Calculations with MACE-MPA-0 in MACE are run on one candidate at a time to find which of 12 crystals of three elements has a mean nearest-neighbour distance of 2.657 Å, within 0.030 Å.

Listed below is the mean atomic mass of each candidate, known beforehand.

| candidate | structure | mean atomic mass (u) |
|---|---|---|
| OsAsP | Pmn2_1 | 98.7 |
| AlCu2Pt | Heusler | 87.3 |
| Ti2MnFe | P4/mmm | 51.6 |
| HfPtGe2 | Pmn2_1 | 129.7 |
| ScAl3O6 | R3 | 22.2 |
| Ti5Se3S | Cm | 56.5 |
| CoIrSi2 | P2_1 | 76.8 |
| CrBe2Co | Heusler | 32.2 |
| FeNi2Pt3 | Pmmm | 126.4 |
| Si4Ge11Sn | Pm | 64.4 |
| Co8CN | Fm-3m | 49.7 |
| Rb2MnS2 | Ibam | 58.0 |

In crystals of three elements, as earlier results show, a larger mean nearest-neighbour distance mostly accompanies a higher mean atomic mass. The search uses this as a guide.

The first candidate is CoIrSi2, with a mean nearest-neighbour distance of 2.356 Å.

Below target. Next is HfPtGe2, whose mean atomic mass is higher, at 129.7 u. It returns 2.630 Å.

The search ends with this crystal, which meets the target after two runs.